Which of the crystals of space group Im-3m has the wanted entropy at 298 K

Problem: find a crystal among 12 crystals of space group Im-3m with an entropy at 298 K of 28.98 J/(K·mol of atoms), within 0.70 J/(K·mol of atoms). Method: calculate the entropy at 298 K with PET-OMAD-S in UPET, candidate by candidate.

The volume per atom of the candidates, from earlier calculations, is as follows.

```
candidate  volume per atom (Å³)
Ti3Ru4Si                   13.6
Al4Ru3Os                   13.2
Al4RuOs3                   13.3
Al4Ni3Pt                   12.5
Ti4FeRe3                   14.2
Mg3CdAg4                   17.8
Al4Co3Ru                   11.8
Ti4Be3Ru                   13.0
Mg4AgAu3                   17.3
LiSc3Pd4                   16.5
Ti4BeRu3                   13.8
Sc4Ag3Rh                   18.4
```

Earlier results for crystals of space group Im-3m show that those with a larger volume per atom mostly have a higher entropy at 298 K. This guides the choice.

1. We begin with Ti4Be3Ru. Its entropy at 298 K comes out as 21.81 J/(K·mol of atoms).
2. The value falls short of the target, which points to a crystal with a larger volume per atom. LiSc3Pd4 has 16.5 Å³, and its calculation gives 36.56 J/(K·mol of atoms).
3. The linear estimate from the last two results is a volume per atom of about 14.7 Å³. Of the crystals left, Ti4FeRe3, at 14.2 Å³, is nearest, and it gives 28.80 J/(K·mol of atoms).

This is the crystal we were looking for, so the search ends here.